## Search for a target transverse speed of sound among crystals of space group R3c that contain oxygen

The aim is to find, among 9 crystals of space group R3c that contain oxygen, a crystal whose transverse speed of sound equals 2.980 km/s to within 0.070 km/s. Candidates are evaluated successively by PET-OMAD-S calculations with UPET.

The mean atomic mass of each candidate, already known, is listed below.

| candidate | mean atomic mass (u) |
|---|---|
| NaNbO3 | 33 |
| AlInO3 | 38 |
| NiBiO3 | 63 |
| ScAlO3 | 24 |
| AlBiO3 | 57 |
| LiNbO3 | 30 |
| AlGaO3 | 29 |
| LiOsO3 | 49 |
| LiTaO3 | 47 |

The choice of the next candidate is informed by earlier results for crystals of space group R3c that contain oxygen, in which the transverse speed of sound tends to be lower where the mean atomic mass is higher. The search starts with NaNbO3, which gives 3.406 km/s. The value lies above the target. The next candidate, AlInO3, has a higher mean atomic mass of 38 u and gives 3.924 km/s. For AlInO3, the value departed from the target against expectation, so the mean atomic mass alone does not determine the outcome. The search proceeds nonetheless. With the result too high, AlBiO3 is selected for its higher mean atomic mass (57 u). Its calculated value is 2.958 km/s. This crystal is therefore the one sought, and the search ends after three runs.